# Finding the right thickness of a film with (110) faces for a target mean nearest-neighbour distance in TiPtGe (half-Heusler)

For TiPtGe (half-Heusler), I searched for the thickness of a film with (110) faces that sets its mean nearest-neighbour distance to 2.514 Å, within 0.002 Å, using PET-OMAD-S in UPET. I could only run the calculations at 4.2, 6.2, 8.3 and 10.4 Å, so the answer has to come from those settings.

The first calculation, at 6.2 Å, comes out at 2.502 Å.

Too low, but a single run does not show which way the value moves. A second run at 4.2 Å gives 2.472 Å.

Since that went the wrong way, I switched to 8.3 Å on the other side, which gives 2.505 Å.

The direction was right, the distance too short. At 10.4 Å, further on, I get 2.514 Å.

That meets the target: at 10.4 Å, the value is 2.514 Å, after four runs in total.